We look among 17 crystals of space group P-3m1 for a maximum atomic spin moment of 4.2 μB, within 0.2 μB. The maximum atomic spin moment is computed for a single candidate at a time, using PBE in VASP. Earlier calculations give the mean nearest-neighbour distance of each candidate. The table lists them.

| candidate | mean nearest-neighbour distance (Å) |
|---|---|
| Co3Ni2Ru | 2.4977 |
| CdCu2GeO4 | 1.9069 |
| MnCrSe2 | 2.6299 |
| NiCu3Ru2 | 2.5702 |
| MgVAsP | 2.5305 |
| FeAuTe2 | 2.7072 |
| CdCu2SnO4 | 1.9256 |
| WMoSb2 | 2.7271 |
| Sr2MnSnO6 | 2.0814 |
| HfMnIn2Si2 | 2.7860 |
| Cs2MnNiI6 | 3.0717 |
| Nd2SeO2 | 2.4785 |
| Mn3HgTe4 | 2.8758 |
| EuZn2As2 | 2.6614 |
| MgMnTe2 | 2.9406 |
| Sc5NiN6 | 2.2079 |
| YTiAl2O6 | 1.9353 |

For crystals of space group P-3m1, earlier results point one way. When the mean nearest-neighbour distance is larger, the maximum atomic spin moment is mostly larger too. That helps decide which candidate to try.

1. First up is Nd2SeO2, with a maximum atomic spin moment of 2.9 μB.
2. Too low. WMoSb2 has a larger mean nearest-neighbour distance, namely 2.7271 Å, so it comes next. It gives 0.3 μB.
3. WMoSb2 breaks the rule of thumb. Its result is further from the target. Other things besides the mean nearest-neighbour distance matter. The search continues. To bring the value up, we need a larger mean nearest-neighbour distance. Cs2MnNiI6 has 3.0717 Å and gives 4.3 μB.

That is close enough to 4.2 μB. The search among the crystals ends here.